# Searching among crystals that contain strontium for a crystal with a chosen Young's modulus

Calculations at the PET-MAD-S 1.6 level in UPET are used here to find, one by one, which of 11 crystals that contain strontium has a Young's modulus of 68 GPa, within 2 GPa. From earlier calculations, mean nearest-neighbour distance is already known for each candidate:

```
candidate   structure  mean nearest-neighbour distance (Å)
Sr2AsH         P4/mmm                                 2.71
SrCdF4         P4/mmm                                 2.39
CsSrCl3          Cmcm                                 3.01
Sr2LuVO6       P4/mmm                                 2.11
Sr6SiSN2       P4/mmm                                 2.73
Sr3PbF8          C2/m                                 2.51
SrSi2            Pnma                                 2.68
Sr2Li2AsP        Pmm2                                 2.75
Sr2AsBr          R-3m                                 3.14
SrIn2          P6/mmm                                 3.09
SrTiZn6Ge3        P-6                                 2.60
```

Guiding the choice is a rule from earlier results for crystals that contain strontium: as mean nearest-neighbour distance rises, Young's modulus mostly falls.

Starting with Sr2AsBr, the calculation gives 49 GPa. Since the result is too low, CsSrCl3 is chosen next for its smaller mean nearest-neighbour distance of 3.01 Å, and it gives 23 GPa. This moved away from the target. Clearly mean nearest-neighbour distance is not the only factor, as CsSrCl3 shows, and the search continues. Since the result is too low, Sr2AsH is chosen next for its smaller mean nearest-neighbour distance of 2.71 Å, and it gives 68 GPa. With this result the crystal that was looked for has been found.